# Protocol: setting the volume per atom of ZrHf2Nb2N5 (I4mm) through the biaxial strain in the (100) plane

The aim of this experiment is to find the biaxial strain in the (100) plane at which ZrHf2Nb2N5 (I4mm) has a volume per atom of 11.64 Å³, with a tolerance of 0.02 Å³. The runs use PBE in VASP. Within this protocol, a run can be made at each of -0.8, 0, +0.8 and +1.6 %, and at no setting outside this list.

The first run, at 0 %, gives 11.42 Å³.

Because stretching a crystal usually gives it more volume, a result that is too low tells us which side to search next. The protocol takes +1.6 % and obtains 11.65 Å³.

That is within the tolerance, and no further run is needed.

Between the runs, an interpolation places the exact value of 11.64 Å³ near +1.530 %.